## Tuning the film height of InTe (single layer) by biaxial strain in its plane

Using CP2K 2026.2 with LDA, we search for the biaxial strain in its plane giving InTe (single layer) a film height of 5.43 Å, within 0.01 Å. We can run at 0, +0.5, +1 and +2 % only.

At 0 %, the first result is 5.52 Å.

Because the first run already sat at one end of the range and came out too high, the search can only move to one side. With +1 %, the result is 5.47 Å.

Drawing a straight line through the last two points puts the target near +1.80 %. We run the closest available setting, +2 %, and get 5.43 Å.

That is close enough to the target of 5.43 Å, and the search stops here.

Below is every run from this study, in chronological order.

| strain (%) | height (Å) |
|---|---|
| 0 | 5.52 |
| 1 | 5.47 |
| 2 | 5.43 |